### Adjusting biaxial strain in the (0001) plane to reach a set density for ZrAs (P6_3/mmc)

Calculations with PBEsol in VASP 6.6.1 serve to determine the biaxial strain in the (0001) plane at which ZrAs (P6_3/mmc) reaches a density of 6.746 g/cm³, within 0.010 g/cm³. The accessible settings are limited to 0, +1.2, +2.4 and +3.6 %, and no intermediate values can be run.

At 0 %, the first run gives 6.926 g/cm³. Because stretching a crystal usually lowers its density, a value that is too high indicates which side to search next. The choice is +2.4 %, giving 6.752 g/cm³. This is within the tolerance of the target, and the search ends.